Among 12 crystals of space group R3m, we look for one whose elastic constant C33 equals 99.5 GPa within 10.0 GPa. UPET 0.3.1 calculates the elastic constant C33 at the PET-OMat-S level for one candidate at a time.

Earlier calculations supply the mean nearest-neighbour distance for every candidate. The table collects these values.

| candidate | mean nearest-neighbour distance (Å) |
|---|---|
| HgCdTe2 | 2.88 |
| Zr2Co2SbAs | 2.53 |
| CdPb4Te4Se | 3.16 |
| Ga2In2As3N | 2.39 |
| In2B2SbAsN2 | 1.87 |
| Y3Sc3InN7 | 2.34 |
| KVS2 | 2.63 |
| SrAg4SbP | 2.79 |
| Sc2AlGaN4 | 2.16 |
| Ga4In4BiSb3As4 | 2.59 |
| ZrHfWMo3 | 2.84 |
| CdSnSb2 | 2.84 |

Within crystals of space group R3m, a larger mean nearest-neighbour distance mostly means a lower elastic constant C33, as earlier results show. This trend steers the selection.

1. We start with Sc2AlGaN4, which gives 445.7 GPa.
2. Too high. The next choice is CdPb4Te4Se, with a larger mean nearest-neighbour distance of 3.16 Å, and it returns 40.4 GPa.
3. The linear estimate from the last two results points to a mean nearest-neighbour distance near 3.01 Å. We take HgCdTe2 (2.88 Å), the nearest of those left, and get 58.4 GPa.
4. A linear estimate places the target at about 2.24 Å in mean nearest-neighbour distance, so we run Y3Sc3InN7, whose mean nearest-neighbour distance of 2.34 Å is nearest. The result is 334.7 GPa.
5. Fitting a straight line to the last two points gives a mean nearest-neighbour distance of roughly 2.80 Å. Of the remaining crystals, SrAg4SbP comes closest at 2.79 Å. It yields 80.7 GPa.
6. To raise the value, we pick a crystal with a smaller mean nearest-neighbour distance, KVS2 at 2.63 Å. It gives 105.7 GPa.

This crystal meets the target of 99.5 GPa, so the search ends after six runs.